# Setting the volume per atom of Ca2TaSbO6 (I4/m) by pressure

Target: a volume per atom of 13.569 Å³ for Ca2TaSbO6 (I4/m), to within 0.030 Å³, by varying the pressure. Calculations were done with PBE in the unnamed plane-wave code. Calculations can only be run at the following settings: 0, 2, 4 and 6 GPa.

The run at 0 GPa comes out at 13.969 Å³.

Because pressure lowers the volume per atom, a result that is too high calls for a move towards 4 GPa. That run gives 13.563 Å³.

Close enough to 13.569 Å³, so the search is complete.

For exactly 13.569 Å³, interpolation between the runs suggests about 3.94 GPa.